The question was at which biaxial strain in the (0001) plane the in-plane stress of GaInAs2 (R3m) reached -0.61 GPa, within 0.10 GPa. It was answered with PET-OMAD-S calculations in UPET. Runs were available for -1, -0.5, +0.5 and +1 %, and only for these.

Starting at +1 %, the calculation returned 1.16 GPa. +0.5 % was run next and gave 0.58 GPa. It lay on the side indicated by physics, since more stretching needs more tensile stress and the value so far had been too high. Taking a straight line through the previous two runs, the target lay at about -0.53 %. -0.5 % was the nearest setting available and gave -0.63 GPa. The search ended here, since the result was within the tolerance.